## Tuning Ga4As3P (R3m) to a chosen volume per atom by varying the biaxial strain in the (0001) plane

Our aim is a volume per atom of 23.77 Å³ for Ga4As3P (R3m), within 0.03 Å³. The setting to vary is the biaxial strain in the (0001) plane, and each run is a GFN1-xTB calculation in tblite 0.8.0. Runs can be done at -0.5, 0, +0.5 and +1 %, but not at any setting in between or beyond.

A first calculation at -0.5 % yields 23.43 Å³. The current result is too low. Given that stretching a crystal usually gives it more volume, the setting +0.5 % is the sensible next step, and it yields 23.77 Å³. That meets the target of 23.77 Å³. The search is complete after two runs.